To find which of 14 crystals that contain cadmium reaches a Young's modulus of 38.40 GPa within 1.00 GPa, the candidates are calculated in turn with SevenNet-l3i5 in SevenNet.

For each candidate, the mean nearest-neighbour distance is already known from previous calculations and is listed below.

| candidate | structure | mean nearest-neighbour distance (Å) |
|---|---|---|
| Mn4ZnCdS8 | F-43m | 2.35 |
| Cs2CdF4 | I4/mmm | 2.48 |
| Cd3SnS4 | Cmmm | 2.76 |
| Cd2Si2SbAs3 | C2 | 2.49 |
| Cd2TeSe | P-4m2 | 2.75 |
| MgCd2Hg3O6 | Cm | 2.16 |
| Mg2Cd2SeS3 | Cm | 2.51 |
| Mg2Cd2SeS3 | P3m1 | 2.53 |
| Mg2Cd2TeSe3 | Pmm2 | 2.65 |
| ZnCd2Te3 | I-4m2 | 2.78 |
| MgCd2Cu2HgO6 | Cm | 2.07 |
| MgZnCd2Hg2O6 | Cm | 2.10 |
| ZnCdSn2O6 | R3 | 2.09 |
| Cd6Se5S | R3 | 2.64 |

The choice of candidates is guided by earlier results for crystals that contain cadmium: there, a larger mean nearest-neighbour distance mostly comes with a lower Young's modulus.

Starting with Mg2Cd2SeS3 (P3m1), the calculated Young's modulus is 43.75 GPa.

To bring the value down, the next candidate should have a larger mean nearest-neighbour distance. The choice is Cd6Se5S, at 2.64 Å, which gives 37.80 GPa.

That meets the target of 38.40 GPa within the tolerance, and the search stops after two runs.